The task was to find which of 13 crystals of four elements had a maximum zone-centre phonon frequency without LO shift of 430.9 cm⁻¹, within 20.0 cm⁻¹. The maximum zone-centre phonon frequency without LO shift was calculated with SevenNet-0 in SevenNet 0.13.0 for one candidate at a time.

The following table gives the bulk modulus of the candidates, which had been calculated earlier.

```
candidate            bulk modulus (GPa)
AlGaInSb3 (P3m1)                  41.25
Al2Ga2Sb3As (Cm)                  48.17
Ba2Zr3PbO9 (P4/mmm)              153.91
Ba2TiPbO6 (Fm-3m)                112.52
Ba3Zr2NbO9 (P4/mmm)              152.10
Sr2TaFeO6 (P4/mmm)               147.27
SrCaNF (R3m)                      59.37
SrTi2SnO6 (Fm-3m)                167.59
LiInSn2O6 (R3)                   112.57
Ga4SbAsP2 (P-42m)                 60.84
AlGaSbP (P3m1)                    60.65
AlGaCu2O4 (Imm2)                 161.62
BaSnSO2 (P4/mmm)                 100.64
```

For crystals of four elements, earlier results had shown that a higher bulk modulus mostly went with a higher maximum zone-centre phonon frequency without LO shift. The next candidate was chosen with this in mind.

First, LiInSn2O6 was calculated, giving a maximum zone-centre phonon frequency without LO shift of 596.1 cm⁻¹.

The value was too high. The next candidate therefore had a lower bulk modulus: Ga4SbAsP2, with 60.84 GPa, which gave 309.1 cm⁻¹.

To bring the value up, a candidate with a higher bulk modulus was needed. The choice was BaSnSO2, at 100.64 GPa, and its result was 431.5 cm⁻¹.

The result was within the tolerance, so this crystal was the one looked for.